Our target is a band gap of 2.11 eV for Cs2GeCl6 (Fm-3m), with a tolerance of 0.01 eV. The quantity to vary is the biaxial strain in the (001) plane. Calculations are done with PBEsol in Quantum ESPRESSO. Runs are possible only at the settings -2.25, -1.5, -0.75 and 0 %.

We begin at 0 %. The result is 2.16 eV. The first setting lies at the end of the range. Its value is too high. So the search continues on the one side that is left, with -0.75 %. This gives 2.12 eV. The result agrees with the target 2.11 eV within the tolerance. We stop after two runs.